For BN (wurtzite), the question is what shear strain ε_xz gives a minimum direct gap of 8.19 eV, within 0.01 eV. Runs at different settings were calculated in the unnamed code with LDA. It should be kept in mind that runs are possible only at 0, +0.33, +1.33, +1.67 and +2 %.

The first run, at 0 %, gives 8.29 eV. Since the first result was too high and it came from the setting at the very end of the range, the search had to move in the only direction left. This led to +0.33 %, which gave 8.28 eV. Since the last step was in the right direction but too small, the next run is made at +1.67 %. The value there is 8.21 eV. A straight line through the last two runs reaches the target at about +2.05 %. The nearest setting available is +2 %, which gives 8.19 eV. This meets the target of 8.19 eV within the tolerance, and the search ends.